Finding a crystal with a wanted volume per atom among crystals of space group P3m1 that contain tin

Using r2SCAN+rVV10 in the unnamed plane-wave code, we will calculate the volume per atom of 11 crystals of space group P3m1 that contain tin one by one until we find one at 24.5 Å³, allowing a deviation of 0.8 Å³.

Before starting, here is the mean atomic mass of each candidate, which is already known.

```
candidate  mean atomic mass (u)
Sn2Te3Se                  116.5
Sn2Te5SeC                 107.4
Si3SnPbC3                  55.8
Ge7Sn                      78.4
GeSn6C5                    70.4
Sn3I5Br                   118.9
WSnTe4                    135.5
Si3GeSnC3                  39.0
GeSn2Pb5                  168.3
Si2Sn                      58.3
SnAsBr                     91.2
```

Among crystals of space group P3m1 that contain tin, those with a higher mean atomic mass have mostly shown a larger volume per atom in earlier results. That rule guides the choice here.

The first candidate is GeSn2Pb5, and its volume per atom comes out as 37.0 Å³. The value lies above the target. A crystal with a lower mean atomic mass is therefore next: Sn2Te5SeC, whose mean atomic mass is 107.4 u. It gives 27.9 Å³. From the last two results, a linear estimate points to a mean atomic mass of roughly 84.6 u. We try Ge7Sn, whose mean atomic mass of 78.4 u is nearest, and obtain 24.1 Å³. That value is close enough to the target of 24.5 Å³, and this crystal is the one the search was after. It took three runs.